**Search over pressure for a target density of BaSrZr2O6 (P4/mmm)**

This search looks for the pressure that gives BaSrZr2O6 (P4/mmm) a density of 5.69 g/cm³, within 0.01 g/cm³. All runs use PET-OMat-S in UPET. The available settings are 0, 2, 4, 6 and 8 GPa. No others can be run.

The search starts at 4 GPa, which gives 5.77 g/cm³. Pressure raises the density. The value so far is too high. So 2 GPa is tried next. It gives 5.70 g/cm³. This is close enough. The search is complete after two runs.